We want the biaxial strain in the (100) plane at which Ga8Sb3As2P3 (Pm) has a mean nearest-neighbour distance of 2.473 Å, to within 0.001 Å. The runs below use SevenNet-0 in SevenNet. Keep in mind that the calculations are available at -1.2, 0, +1.2 and +2.4 % and at no other settings.

A first calculation at +1.2 % returns 2.464 Å. The current value is too low, and stretching a crystal usually moves its atoms apart. This points to +2.4 % as the next setting. The run gives 2.473 Å. This is acceptably close to the target of 2.473 Å, so the search is complete.